### Minimum direct gap of AlAuO2 (P6_3/mmc) as a function of biaxial strain in the (0001) plane

Target: a minimum direct gap of 2.485 eV (tolerance 0.006 eV) for AlAuO2 (P6_3/mmc), adjusted through the biaxial strain in the (0001) plane. Method: HSE06@PBE, GPAW. Structural relaxation was carried out beforehand with PBEsol. Calculations are available only at -1, -0.5, 0, +0.5 and +1 %.

Starting at 0 %, the calculation gives 2.451 eV. Since the result falls short of the target and one run does not indicate the direction, a second calculation was made at +0.5 %. It yields 2.482 eV. This meets the target within the tolerance, so the search terminates.